At which biaxial strain in the (0001) plane does the elastic constant C13 of Li2ZrN2 (P-3m1) come to 54.9 GPa, within 0.5 GPa? Calculations with PBEsol, run in Quantum ESPRESSO 7.5, are used to answer this. No settings other than -1.6, -0.8, 0, +0.8 and +1.6 % are available for runs.

At 0 %, the first result is 58.5 GPa. The result exceeds the target. To learn the direction, a second run is made at +1.6 %. It gives 54.0 GPa.

A run at +0.8 % follows, between 0 % and +1.6 %, whose results enclose the target. It gives 56.4 GPa. +0.8 % and +1.6 % are neighbouring settings. The target of 54.9 GPa lies between their results, but neither is within the tolerance. The closest is +1.6 %, with 54.0 GPa. Linear interpolation between the two results puts the target at about +1.30 %.